The strain along [111] under uniaxial stress required for a chosen uniaxial stress in BaZrO3 (cubic perovskite)

Our task is to locate the strain along [111] under uniaxial stress that brings the uniaxial stress of BaZrO3 (cubic perovskite) to -4.4 GPa, within 0.4 GPa, by means of PBEsol calculations in VASP 6.6.1. Only the settings -2, -1, +1 and +2 % may be used for runs. Intermediate values are not accessible.

We begin at +1 %, which yields 2.2 GPa. We know from physics that more stretching needs more tensile stress. With the present value too high, the appropriate next setting is -2 %, and the calculation there gives -4.6 GPa. This value is close enough to -4.4 GPa, and the search is complete after two runs. For reference, interpolation between the runs gives about -1.91 % as the setting for exactly -4.4 GPa.